### Finding the biaxial strain in the (001) plane that gives KTaO3 (cubic perovskite) a chosen volume per atom

The target is a volume per atom of 13.052 Å³ for KTaO3 (cubic perovskite), with a tolerance of 0.020 Å³. Runs with PET-MAD-S 1.6 in UPET 0.3.1 are made at different values of the biaxial strain in the (001) plane until it is met. The accessible settings are limited to -0.75, 0, +0.75 and +1.5 %.

At 0 %, the first calculation gives 12.741 Å³. The value so far is too low. It is known that stretching a crystal usually gives it more volume. The next run therefore uses +1.5 %, which gives 13.052 Å³. This lies within the tolerance of the target, and the search ends.